We search 15 point defects in crystals that contain gallium for a substitution energy of 0.83 eV, within 0.07 eV. Candidates are calculated one by one with PET-OMAD-S in UPET. Each candidate's change in volume per atom, taken from earlier calculations:

```
candidate     crystal structure                                                             defect  change in volume (%)
GaPd5As                  P4/mmm                                         Cd-doped, cell of 28 atoms                   1.1
AlGa2P3                    P3m1                                         Sn-doped, cell of 24 atoms                   2.0
ScGaCu2O4                 P-3m1                                         Si-doped, cell of 32 atoms                  -1.5
CaGaAgSb2                  P3m1                                         Lu-doped, cell of 30 atoms                  -1.0
Ga2SbAs                     R3m                                          S-doped, cell of 28 atoms                   0.0
Al4Ga3As7                   R3m                                         Zn-doped, cell of 42 atoms                   0.0
AlGaSbP                     R3m                                         Zn-doped, cell of 28 atoms                  -0.5
Al4Ga4Sb5As3                 Cm                                         Sn-doped, cell of 32 atoms                   1.5
Ga2Cu                    P4/mmm                                         Si-doped, cell of 24 atoms                  -0.4
Ba5Ga5Sn                  P-6m2                                          Y-doped, cell of 33 atoms                  -2.3
Ga3As2P                    Imm2                                         Se-doped, cell of 30 atoms                   1.2
Ga2InN3                   I-4m2  Sn-doped, +2% biaxial strain in the (001) plane, cell of 30 atoms                   1.6
Ga3AlAs4                     Cm                                         Cd-doped, cell of 32 atoms                   1.2
Ga4PN3                    P-43m                                         Se-doped, cell of 32 atoms                   4.5
AlGa3In2N6                   Cm                                         Ge-doped, cell of 36 atoms                  -1.9
```

In point defects in crystals that contain gallium, a larger change in volume per atom tends to come with a higher substitution energy. Earlier results show this, and it steers the next pick. The first candidate is Zn-doped Al4Ga3As7. Its substitution energy comes out as 0.63 eV. That is too low. So we take a crystal with a larger change in volume per atom: Cd-doped GaPd5As, at 1.1 %. It gives 0.79 eV. This is the crystal we looked for.